Screening crystals of space group Pm-3m for a target Young's modulus

Which of 12 crystals of space group Pm-3m reaches a Young's modulus of 36.8 GPa, within 7.0 GPa? We compute candidates one by one using optB88-vdW in SIESTA.

The mean nearest-neighbour distances of the candidates come from earlier calculations and are listed below.

| candidate | mean nearest-neighbour distance (Å) |
|---|---|
| Y4PTe3 | 3.0280 |
| Pb4Se3S | 3.1009 |
| Ca3SnO | 2.6071 |
| Zn4Se3S | 2.6679 |
| Y4PN3 | 2.5673 |
| ZnCd3O4 | 2.3256 |
| Mg4Se3S | 2.7310 |
| Te | 3.2269 |
| Sr3SnO | 2.7849 |
| Sn4Se3S | 3.0366 |
| Mg3ZnO4 | 2.1369 |
| Zn3CdO4 | 2.2226 |

The choice follows a trend from earlier results: in crystals of space group Pm-3m, the mean nearest-neighbour distance and Young's modulus mostly move in opposite directions, so a larger mean nearest-neighbour distance points to a lower Young's modulus.

Mg4Se3S goes first, with a Young's modulus of 111.1 GPa.

We need a lower value and turn to Pb4Se3S, with a larger mean nearest-neighbour distance of 3.1009 Å. It returns 71.5 GPa.

That is too high, so we move to a crystal with a larger mean nearest-neighbour distance: Te, at 3.2269 Å. It gives 37.9 GPa.

Te yields 37.9 GPa, close enough to 36.8 GPa. Done after three runs.